This entry determines, by calculations with r2SCAN in VASP, the biaxial strain in the (001) plane that brings the mean nearest-neighbour distance of ScOF (P2_1/c) to 2.0825 Å within 0.0020 Å. Runs can be performed only at -1, 0, +1 and +2 %.

At 0 %, the starting point, the result is 2.0938 Å. It is known that stretching a crystal usually moves its atoms apart. With the current value too high, the appropriate next setting is therefore -1 %, giving 2.0829 Å. The result meets the target within the tolerance, and the search stops here, after two runs.